**Searching among crystals of four elements for a particular Debye temperature**

I had 12 crystals of four elements and wanted one with a Debye temperature of 422.3 K, give or take 20.0 K. Using PET-OMAD-S in UPET, I calculated the Debye temperature for one candidate after another.

For every candidate, the mean atomic mass is already known:

```
candidate,mean atomic mass (u)
Ta2Ru3MoSi3 (Amm2),93.9
Zr2Nb2CN3 (P4mm),52.8
Cd5HgSeS5 (P3m1),83.5
Al2In2As3P (Pmm2),67.4
Hf5TiMo2N4 (C2),99.0
GaIn3Sb3P (Pmm2),101.3
Ta2WCN2 (Amm2),97.6
AlGaInAs3 (Imm2),72.7
AlIn4As3P2 (Cm),77.3
HfTiW2O8 (Pmma),60.2
Si4Ge3SnC2 (Cm),47.3
Al2GaPN2 (Cm),30.4
```

For crystals of four elements, earlier results show a clear tendency: a higher mean atomic mass mostly comes with a lower Debye temperature. I let this guide the choice.

I started with Zr2Nb2CN3, which gives 636.6 K.

Since the value is too high, I chose Cd5HgSeS5, with a mean atomic mass of 83.5 u, which is higher. The result is 192.7 K.

Fitting a straight line to the last two results suggests a mean atomic mass of about 67.6 u. The nearest remaining candidate, Al2In2As3P with 67.4 u, gives 291.7 K.

The value is too low, so the next candidate has a lower mean atomic mass: HfTiW2O8, at 60.2 u, giving 431.4 K.

With this, the search is over: this crystal is the one I was after.